This section finds the biaxial strain in the (0001) plane at which the strain normal to the plane of LiAlO2 (R-3m) comes to -0.26 %, within 0.03 %, using calculations with PBEsol in VASP. Calculations are available only at -1, -0.5, +0.5 and +1 %.

A first run at +0.5 % yields -0.12 %.
So far the value is too high. It is known that a crystal that is stretched in a plane usually gets thinner across it, and this points to +1 % as the next setting. The calculation there gives -0.25 %.
This meets the target of -0.26 % within the tolerance, which ends the search.